From a set of 13 crystals of space group Pm, a crystal with a transverse speed of sound of 4.1 km/s, within 0.1 km/s, is to be found by successive PET-OMAD-S calculations with UPET. Below, the candidates are given with the volume per atom known from earlier calculations.

| candidate | volume per atom (Å³) |
|---|---|
| AlGa4In3Sb8 | 30.820 |
| TaNbTe5 | 34.509 |
| Sn2Pb6TeSe7 | 28.545 |
| Al2GaInSb4 | 30.252 |
| AlIn5Sb4As2 | 31.422 |
| Ti2PtMoSi4 | 14.337 |
| Zr3TiSi4 | 16.640 |
| Ga4SbAsP2 | 22.643 |
| AlGaInB5N8 | 8.222 |
| Cd2Ag4GeSnS8 | 22.998 |
| Ti3VSi4 | 14.059 |
| La3Lu4ScS12 | 22.904 |
| Li2YSbTeSe3 | 23.689 |

Candidates are selected on the basis that, for crystals of space group Pm, earlier results mostly link a larger volume per atom with a lower transverse speed of sound.

Calculation of the first candidate, AlGaInB5N8, gives 4.7 km/s. A larger volume per atom is sought next because the value is too high, and Ti3VSi4, with a volume per atom of 14.059 Å³, gives 4.7 km/s. The result lies above the target, and the next candidate is therefore Zr3TiSi4, whose volume per atom is larger at 16.640 Å³. A value of 4.1 km/s is obtained. The target of 4.1 km/s is thus met by this crystal, and no further candidates were examined.